Search over strain along [1-100] under uniaxial stress for a set volume per atom in InAgO2 (R-3m)

Runs with PET-OMat-S in UPET 0.3.1 are used to pin down the strain along [1-100] under uniaxial stress at which the volume per atom of InAgO2 (R-3m) equals 15.35 Å³, to within 0.02 Å³. Runs can only be done at -2.4, -1.2, 0, +1.2 and +2.4 %. Nothing in between is available.

A first calculation at 0 % comes out at 15.38 Å³. Current result too high. Physically, stretching a crystal usually gives it more volume. That points towards −2.4 %, which returns 15.20 Å³.

Since the results at −2.4 % and 0 % bracket the target, we try −1.2 %, which lies between them, and get 15.29 Å³. Search ends without a match. The target of 15.35 Å³ falls between the results for −1.2 % and 0 %, adjacent settings, and both miss by more than the tolerance. Best available: 0 %, giving 15.38 Å³. Linear interpolation puts the target at roughly −0.4 %.